At what pressure does the lattice parameter b of Ta5MoC6 (C2/m) come to 3.1006 Å, within 0.0030 Å? Calculations with LDA in SIESTA answer this. The available settings are limited to 0, 5, 10 and 20 GPa.

At 20 GPa, the first calculation yields 3.0630 Å. Our current value is too low, and pressure usually shortens the lattice parameters. The search therefore moves to 5 GPa, which gives 3.1004 Å. The search is complete after two runs. The setting 5 GPa gives 3.1004 Å, which meets the target of 3.1006 Å.